Among 12 crystals of space group Pm, one with a net spin moment per atom of 0.26 μB, within 0.02 μB, was sought. Each candidate was calculated in turn with PBEsol in Quantum ESPRESSO. Earlier calculations had already given the mean nearest-neighbour distance for every candidate, as shown in the following table.

| candidate | mean nearest-neighbour distance (Å) |
|---|---|
| ZrTiNb2O8 | 2.03 |
| TiRuWMoO8 | 1.93 |
| Fe2NiPtB4 | 1.97 |
| NbVRu2O8 | 1.92 |
| MnFe3NiPd | 2.41 |
| HfTiWMoO8 | 1.98 |
| NbVIr2O8 | 1.94 |
| MnCrB7C | 1.76 |
| CoNi5Cu2 | 2.43 |
| MnCo4W3P4 | 2.25 |
| Fe5CoNi2B8 | 1.95 |
| NiPt2RuSi4 | 2.38 |

For crystals of space group Pm, earlier results indicated that the net spin moment per atom is mostly larger where the mean nearest-neighbour distance is larger. This was used to pick candidates.

The first calculation, for Fe2NiPtB4, gave a net spin moment per atom of 0.03 μB.

The result was below the target, and the next candidate was chosen with a larger mean nearest-neighbour distance. This was ZrTiNb2O8 (2.03 Å), which gave 0.10 μB.

The straight line through the two latest results met the target at a mean nearest-neighbour distance of about 2.17 Å, and MnCo4W3P4, at 2.25 Å, was the nearest candidate left. It gave 0.27 μB.

The search ended here, since this crystal was the one being looked for.